Using PBEsol in Quantum ESPRESSO 7.5, we search for the biaxial strain in the (100) plane at which the density of ZrHfN (Cmmm) equals 10.20 g/cm³ to within 0.02 g/cm³. Here the choice is limited: a run can be performed at -2.4, -1.6, -0.8 and 0 %, and at no other setting.

We begin at -2.4 %, where the calculation yields 10.56 g/cm³. To correct a value that is too high, we use the fact that stretching a crystal usually lowers its density. It points to -0.8 % as the next setting, for which we find 10.32 g/cm³.

If we draw a straight line through the last two results, it meets the target at roughly 0.00 %. We therefore run at 0 %, the closest setting available, and obtain 10.20 g/cm³. Since this is within the tolerance of the target, the search ends at this point.